# Finding the strain along [0001] under uniaxial stress that gives ReB2 (P6_3/mmc) a chosen uniaxial stress

We want the uniaxial stress of ReB2 (P6_3/mmc) to come to 5.8 GPa, within 1.0 GPa, and ask which strain along [0001] under uniaxial stress achieves this. The answer comes from r2SCAN calculations in the unnamed code. We can carry out runs at -1, -0.5, +0.5 and +1 % and at no other settings.

We begin at +1 % and obtain 10.3 GPa. So far the value is too high. Physics gives a clear hint here: more stretching needs more tensile stress. Following that hint, we move to −0.5 % and obtain −5.4 GPa. A linear estimate from the last two runs puts the target near +0.57 %. The nearest setting we can use is +0.5 %, and it gives 5.2 GPa. That is close enough to the target of 5.8 GPa, so we stop.

The following table summarizes each run described so far, keeping the order in which they were made.

```
strain (%)  uniaxial stress (GPa)
1                            10.3
−0.5                         −5.4
0.5                           5.2
```